The aim was to identify which of 15 crystals of the NiAs type had a Fermi velocity of 1.708 ×10⁵ m/s within 0.400 ×10⁵ m/s. Candidates were calculated one after the other with PBE in SIESTA 5.4.2. Each candidate is listed below together with its known mean atomic mass.

| candidate | mean atomic mass (u) |
|---|---|
| AuHg | 198.78 |
| PtBi | 202.03 |
| NiPd | 82.56 |
| FePd | 81.13 |
| SiSn | 73.40 |
| FeO | 35.92 |
| SiGe | 50.36 |
| NbC | 52.46 |
| TiSi | 37.98 |
| TiS | 39.96 |
| NiSb | 90.23 |
| NiBi | 133.84 |
| CdAs | 93.67 |
| LiAu | 101.95 |
| CoIr | 125.58 |

The selection relied on a trend observed earlier for crystals of the NiAs type: where the mean atomic mass was higher, the Fermi velocity was mostly higher as well.

First, 9.805 ×10⁵ m/s was obtained for SiSn.

Since the value exceeded the target, the next candidate was chosen with a lower mean atomic mass. The calculation for FeO (35.92 u) yielded 1.535 ×10⁵ m/s.

This value fell within the tolerance, so the crystal was accepted and the search was concluded.